This section determines the biaxial strain in the (001) plane at which SrCaTi2O6 (I-42m) has a band gap of 3.691 eV, to within 0.010 eV, using HSE06 calculations in VASP. The crystal structures were relaxed beforehand with a different method, r2SCAN. Only a fixed set of settings could be run, namely -3.6, -2.4, -1.2 and 0 %.

At 0 %, the first calculation yielded 3.618 eV. Since the first result, taken at the outermost setting, was too low, only one direction was left to explore. The next run used −1.2 % and returned 3.696 eV. This is within the tolerance, so the search ended there after two runs. Interpolating between the runs, exactly 3.691 eV would be reached at about −1.12 %.